For ZrTi3NbN5 (I4mm), we seek the biaxial strain in the (001) plane that brings the density to 6.38 g/cm³, allowing a deviation of 0.01 g/cm³. The values come from the chgnet package calculations with CHGNet 0.3.0. Calculations are available at -1.2, 0, +1.2 and +2.4 % and at no other settings.

Starting at 0 % gives a value of 6.30 g/cm³.

So far the result is too low. It is known that stretching a crystal usually lowers its density, and this points the search toward −1.2 %. The value there is 6.38 g/cm³.

Here the result agrees with the target of 6.38 g/cm³ to within the tolerance, and the search closes after two runs.